Finding the biaxial strain in the (001) plane that gives HfTi2CN2 (I4mm) a chosen strain normal to the plane

We want to know the biaxial strain in the (001) plane at which HfTi2CN2 (I4mm) has a strain normal to the plane of -0.55 %, to within 0.10 %. The runs below were done with PBEsol in VASP 6.6.1. Keep in mind that runs exist for -2.4, -1.2, +1.2 and +2.4 % only.

The search begins with a run at +2.4 %. The result is -1.01 %.
The value so far is too low. Since a crystal that is stretched in a plane usually gets thinner across it, the next run moves to -1.2 %, which gives 0.55 %.
Drawing a straight line through the last two results, we expect the target at about +1.3 %. The run at +1.2 %, the nearest setting we can use, gives -0.52 %.
That is close enough to the target of -0.55 %, and the search ends after three runs.